The question addressed here is which of 11 films that contain indium reaches an ionisation energy of 4.648 eV, with a tolerance of 0.050 eV. It is answered by calculating the ionisation energy with PBEsol in SIESTA 5.4.2, candidate by candidate. All structures used here were previously relaxed with PBE.

Earlier calculations provide the band gap for every candidate, as given in the following table.

| candidate | crystal structure | film | band gap (eV) |
|---|---|---|---|
| In2S3(0001) | R-3c | 6.0 Å | 1.3 |
| Al2In3As4P(11-20) | R3m | 4.2 Å | 1.8 |
| GaInSbP(11-20) | R3m | 4.3 Å | 1.6 |
| GaInO3(0001) | R-3 | 19.1 Å | 1.4 |
| Al2Ga3InN6(100) | – | 10 Å, In at the surface | 1.5 |
| InBPN(11-20) | R3m | 10.2 Å | 0.3 |
| AlIn4SbP4(010) | Cm | 4.2 Å | 1.8 |
| YInN2(100) | P4/nmm | 6.9 Å | 0.3 |
| In2MoO6(001) | P4_2/mnm | 9.6 Å | 1.2 |
| AgInTe2(11-20) | R3m | 7.0 Å | 0.5 |
| Ga2In3AsP4(11-20) | R3m | 8.2 Å | 1.3 |

In earlier results for films that contain indium, those with a larger band gap have, for the most part, a higher ionisation energy. The selection of candidates takes this into account. Calculated first, Al2Ga3InN6(100) gives an ionisation energy of 5.445 eV. That is too high, so the next candidate has a smaller band gap: In2MoO6(001), at 1.2 eV. It gives 4.710 eV. Too high, so AgInTe2(11-20) is tried next, with a smaller band gap of 0.5 eV. Its result is 5.011 eV. Contrary to expectation, AgInTe2(11-20) gives a value further from the target. The band gap is evidently not the only factor, and the search proceeds. With the value too high, InBPN(11-20) is chosen next for its smaller band gap of 0.3 eV. The calculation returns 4.641 eV. This lies within the tolerance around the target of 4.648 eV, so this crystal is the one sought. The search required four runs.